The aim here is a volume per atom of 13.619 Å³ for Ba3Ti2TaO9 (Cmmm), to within 0.005 Å³, by adjusting the strain along [001] under uniaxial stress. Each trial is a calculation with SevenNet-l3i5 in SevenNet 0.13.0. The calculations can only be carried out at a fixed set of settings, namely -1, -0.5, 0, +0.5 and +1 %.

At +1 %, the starting point, the result is 13.646 Å³. With the current result too high, physics offers a clear hint: stretching a crystal usually gives it more volume. Following that hint, the search moves to 0 %, which gives 13.596 Å³. The last two points, joined by a straight line, suggest about +0.46 %. So the next run is at +0.5 %, the nearest setting, with a result of 13.620 Å³. With this, the target of 13.619 Å³ is met within the tolerance, and no further runs are needed.

The table below lists every run described above, in the order in which it was carried out.

| strain (%) | volume per atom (Å³) |
|---|---|
| 1 | 13.646 |
| 0 | 13.596 |
| 0.5 | 13.620 |